One of 9 crystals of space group R3m that contain chlorine is wanted whose band gap is 1.2 eV within 0.2 eV. The band gap comes from r2SCAN runs in GPAW, one crystal per run. Previous calculations provide the volume per atom for each candidate, shown in the table.

```
candidate  volume per atom (Å³)
RbSe3Cl                  33.946
Cu3TeS3Cl                20.093
CsGeCl3                  31.648
NaAgBrCl                 23.536
KClO3                    16.074
RbS3Cl                   30.932
K2BrClO6                 16.603
CsClO3                   19.562
RbClO3                   17.254
```

The volume per atom serves as a guide here, since earlier results for crystals of space group R3m that contain chlorine show that a larger volume per atom mostly comes with a smaller band gap.

1. We start with CsClO3 and obtain 5.7 eV.
2. Too high, so next comes a crystal with a larger volume per atom: CsGeCl3, at 31.648 Å³. It gives 2.2 eV.
3. Above the target. Next is RbSe3Cl, whose volume per atom is larger at 33.946 Å³, with a result of 1.1 eV.

This crystal matches the target value 1.2 eV, so the search stops after three runs.